For HfMoN2 (P-6m2), the lattice parameter a is to reach 2.8990 Å, within 0.0020 Å. The pressure needed for this is found with PBEsol calculations in VASP 6.6.1. The available runs are limited to 0, 3, 6, 9 and 12 GPa.

A first run is made at 0 GPa. The result is 2.9275 Å.

The next run uses 6 GPa and gives 2.9080 Å. This choice follows from the last result, which was too high, and from the fact that pressure usually shortens the lattice parameters.

A straight line through the last two runs reaches the target at about 8.8 GPa. The nearest setting available is 9 GPa. It gives 2.8988 Å.

This is within the tolerance. The search ends here.